Runs with PBE in VASP determine at which biaxial strain in the (100) plane the maximum atomic spin moment of HfTiWMoO8 (Pmmm) equals 1.340 μB, within 0.010 μB. For this question, the workflow performs runs at -1, 0, +1 and +2 % and at no intermediate setting.

The first run, at −1 %, gives 1.512 μB. The first run uses a setting at the end of the available range and gives a value that is too high. Only settings on one side remain, so the next run uses +1 %, which gives 1.339 μB. The target of 1.340 μB is met within the tolerance, so no further run is needed. Interpolated between the runs, exactly 1.340 μB lies at roughly +0.99 %.